The biaxial strain in the (0001) plane is sought at which NbN (NiAs type) has a mean nearest-neighbour distance of 2.2313 Å (tolerance 0.0010 Å). Runs are done with PET-MAD-S 1.6 in UPET 0.3.1. Only 0, +0.8, +1.6 and +2.4 % are available as settings for the runs.

Starting at 0 %, the result is 2.2146 Å. Status: the value is too low. It is known that stretching a crystal usually moves its atoms apart. Setting +1.6 % lies on the side this indicates, and its result is 2.2319 Å. The search ends here, since the result is close enough to the target. Total: two runs. Interpolation gives approximately +1.545 % for an exact value of 2.2313 Å.